The aim is to find the biaxial strain in the (001) plane at which ZnCdTe2 (Cm) has a mean nearest-neighbour distance of 2.668 Å, within 0.003 Å. The runs use bond-order in LAMMPS 22 Jul 2025. The possible settings are -3, -1.5, 0, +1.5 and +3 %. Values between them were not calculated.

At −3 %, the first result is 2.641 Å. The result so far was too low. Since stretching a crystal usually moves its atoms apart, the next run used −1.5 %. It gave 2.653 Å. A straight line through the last two runs reaches the target at about +0.4 %. The nearest available setting is 0 %. It gives 2.666 Å. The result lies within the tolerance. No further runs were needed.

All runs are given in the following table. They appear in the order in which they were made.

| strain (%) | mean nearest-neighbour distance (Å) |
|---|---|
| −3 | 2.641 |
| −1.5 | 2.653 |
| 0 | 2.666 |